Adjustment of biaxial strain in the (001) plane to meet a density of states at the Fermi level specification for ZrCo2Si2 (I4/mmm)

The task is to locate the biaxial strain in the (001) plane at which ZrCo2Si2 (I4/mmm) reaches a density of states at the Fermi level of 0.390 states/eV per atom, with a tolerance of 0.002 states/eV per atom. Calculations were done with r2SCAN in the unnamed code. All geometries come from an earlier relaxation with PBEsol. Only the following settings can be checked: -3, -1.5, 0, +1.5 and +3 %.

The first run, at 0 %, gives 0.408 states/eV per atom. Too high. With only one point the direction is unclear, so -1.5 % was tried next, giving 0.396 states/eV per atom. The trend is right but the step was too small, so -3 % was tried next, giving 0.390 states/eV per atom. Since this is within tolerance, the search ends after three runs.